**A wanted transverse speed of sound among crystals that contain phosphorus**

Goal: a transverse speed of sound of 1.679 km/s, with a tolerance of 0.050 km/s. Candidates: 11 crystals that contain phosphorus. Method: SevenNet-0 in SevenNet 0.13.0, one crystal per run. Earlier calculations give the volume per atom of each candidate:

| candidate | structure | volume per atom (Å³) |
|---|---|---|
| Sr5P3O12 | P-1 | 13.043 |
| InBPN | P3m1 | 14.040 |
| Al2CuPSe2 | I-4m2 | 21.682 |
| Ta3Nb3As2P4 | Pmm2 | 16.746 |
| Al10GaInP6N6 | P1 | 15.483 |
| In2SbP | P-4m2 | 31.322 |
| GaIn3P4 | P-43m | 24.956 |
| In7Sb2P5 | R3m | 29.104 |
| In6SbAs4P | Cm | 30.072 |
| Y3InP3N | P4/mmm | 21.256 |
| GaIn4AsP4 | R3m | 25.859 |

In earlier results on crystals that contain phosphorus, volumes per atom and transverse speeds of sound mostly move in opposite directions: a larger volume per atom, a lower transverse speed of sound. That guides the choice.

Starting with InBPN gives 2.438 km/s. Too high. A crystal with a larger volume per atom comes next: GaIn3P4, at 24.956 Å³. It gives 2.480 km/s. The rule of thumb fails for GaIn3P4, whose result drifted from the target. More than volume per atom is at work. To bring the value down, the next candidate has a larger volume per atom: In2SbP (31.322 Å³). It returns 1.586 km/s. Joining the last two results by a straight line points to a volume per atom of roughly 30.660 Å³. In6SbAs4P lies nearest with 30.072 Å³ and yields 1.712 km/s. That matches 1.679 km/s within the tolerance, so this is the crystal.